The mean nearest-neighbour distance of Ga2InAs2P (Imm2) as the biaxial strain in the (001) plane is varied

We sought the biaxial strain in the (001) plane at which the mean nearest-neighbour distance of Ga2InAs2P (Imm2) reaches 2.4212 Å, within 0.0010 Å. The mean nearest-neighbour distance was calculated with PBEsol in VASP. Only -3, -2, -1 and 0 % are available as settings for the runs.

The first run, at 0 %, gives 2.4485 Å.
It is known that stretching a crystal usually moves its atoms apart. The result so far was too high, so the next setting was −1 %. This gave 2.4392 Å.
A straight line through the last two runs points to about −2.9 %. The run at −3 %, the nearest setting, gives 2.4208 Å.
The search stops here, since the result matches 2.4212 Å within the tolerance.

We list the runs in the table below. They appear in the order in which they were made.

| strain (%) | mean nearest-neighbour distance (Å) |
|---|---|
| 0 | 2.4485 |
| −1 | 2.4392 |
| −3 | 2.4208 |